**Finding the biaxial strain in the (100) plane at which Mo4Se7S (Cm) reaches a target band gap**

At what biaxial strain in the (100) plane is the band gap of Mo4Se7S (Cm) 0.891 eV, to within 0.010 eV? We find out with GLLB-SC calculations in GPAW. All structures were relaxed with PBE+D3(BJ) before these calculations. Runs are possible only at 0, +0.8, +1.6 and +2.4 %.

The first try uses 0 % and yields 1.138 eV.

The opening run takes an extreme setting. Its value comes out too high, so only the settings on one side stay in play. Next is +1.6 %, which gives 1.033 eV.

The last step went the right way but not far enough, so the next run goes on to +2.4 %. It gives 0.893 eV.

This lies within the tolerance, so the search ends after three runs.

In order of execution, the runs are as follows.

```
strain (%)  band gap (eV)
0                   1.138
1.6                 1.033
2.4                 0.893
```